Goal: find the biaxial strain in the (100) plane at which the volume per atom of HfPtS4 (P2/m) reaches 19.210 Å³, within 0.030 Å³. Calculations with LDA in VASP answer this. Calculations are available at -0.75, 0, +0.75 and +1.5 % and at no other settings.

The first run, at 0 %, gives 19.124 Å³. Next run: +1.5 %, chosen because the value is too low and stretching a crystal usually gives it more volume. It gives 19.422 Å³. Following a straight line through the last two runs, about +0.43 % should hit the target. At +0.75 %, the nearest setting available, the result is 19.279 Å³. Neither 0 % nor +0.75 % is within the tolerance, although 19.210 Å³ falls between their results and no available setting lies between them. Best: +0.75 %, 19.279 Å³. Interpolating linearly gives about +0.42 %.